To find which of 15 crystals of space group I-4m2 has an effective electron mass of 0.504 mₑ within 0.020 mₑ, I calculated the effective electron mass for one candidate at a time with PBEsol in Quantum ESPRESSO.

Here are the minimum direct gaps of the candidates, taken from calculations done before:

```
candidate    minimum direct gap (eV)
ZrHfGe2O8                        4.3
Al2GaSb2As                       0.4
Al5SbAs4                         1.1
LiLaTa2O7                        2.4
Al2GaSb3                         0.7
AlIn2N3                          0.5
Be4CdSe5                         2.2
Mg4PNCl2                         1.8
Mg3Be2Se4S                       2.6
Zn5SeS4                          1.8
LiZnInS2                         1.4
AlIn4P5                          0.9
Al2Ga2InAs5                      0.6
Mg4CdO5                          1.8
Ga2InB2P5                        0.4
```

For crystals of space group I-4m2, previous results suggest that the minimum direct gap and the effective electron mass tend to rise together. So a candidate with a larger minimum direct gap is likely to have a larger effective electron mass as well.

The calculation for Zn5SeS4, the first candidate, gives 0.151 mₑ. That is too low, so the next candidate should have a larger minimum direct gap: ZrHfGe2O8, with 4.3 eV. It gives 0.499 mₑ. So this crystal is the one, found after two runs.